### On the thickness of a film with (11-20) faces required for a prescribed minimum direct gap of Zn2CdSe2S (P3m1)

Using the unnamed code at the PBEsol level, we search for the thickness of a film with (11-20) faces at which the minimum direct gap of Zn2CdSe2S (P3m1) equals 2.264 eV within 0.030 eV. The available runs are restricted to settings of 4, 6, 8.1 and 10.1 Å.

The search starts at 10.1 Å and returns 1.669 eV. A result that is too low at the outermost setting leaves only one direction open. The subsequent run therefore used 8.1 Å, for which the value was 1.790 eV. The last step went in the right direction but not far enough, so the next run is made further on, at 6 Å. It gives 1.853 eV. The direction was right but the step too small. A run at 4 Å, further along, gives 2.275 eV. The result agrees with the target of 2.264 eV within the tolerance, which concludes the search.